The runs below search 10 crystals of space group I4/mmm for one whose minimum direct gap is 1.662 eV, allowing 0.200 eV either way. Each run covers one candidate and uses LDA in VASP. The calculations use structures that had first been relaxed with r2SCAN.

Each candidate's mean atomic mass was available from the start and is listed below.

```
candidate     mean atomic mass (u)
Ba3Ga2O6                     58.86
Nb2O5                        37.97
SiO2                         20.03
Zr3TiO8                      37.46
Li2CN2                       10.78
Sc3InN4                      38.21
Ca2SiO4                      24.61
K2La2Si3O10                  35.31
Li2La2Si3O10                 31.53
Na2La2Si3O10                 33.41
```

Among crystals of space group I4/mmm, earlier results suggest that the minimum direct gap mostly falls as the mean atomic mass rises. The search uses this to choose the next candidate.

The search starts with Ca2SiO4, whose minimum direct gap turns out to be 4.938 eV. Too high, so the next choice is Sc3InN4, whose mean atomic mass is higher (38.21 u). The result is 0.585 eV. A linear estimate from the last two results places the target near a mean atomic mass of 34.85 u. The closest remaining candidate is K2La2Si3O10, at 35.31 u. It gives 3.284 eV. Drawing a straight line through the last two points gives a mean atomic mass of roughly 37.05 u for the target, and the nearest remaining candidate, Zr3TiO8 (37.46 u), yields 1.662 eV. This crystal fits the search, and no further candidates are needed.